The task was to find the strain along [0001] under uniaxial stress at which the c-axis product of resistivity and mean free path of Sc (hcp) reached 4.94 ×10⁻¹⁶ Ω m², within 0.01 ×10⁻¹⁶ Ω m². This was determined with PBEsol calculations in the unnamed code. Only the settings -4.5, -3, -1.5 and 0 % were available for runs.

The search started at 0 %, which gave 4.99 ×10⁻¹⁶ Ω m². The search started from an end setting, where the value was found to be too high. This left settings on one side only. −3 % followed and yielded 4.90 ×10⁻¹⁶ Ω m². A linear estimate from the last two results put the target at about −1.7 %. The run was made at −1.5 %, the closest setting, and gave 4.94 ×10⁻¹⁶ Ω m². This was within the tolerance, and the search ended after three runs.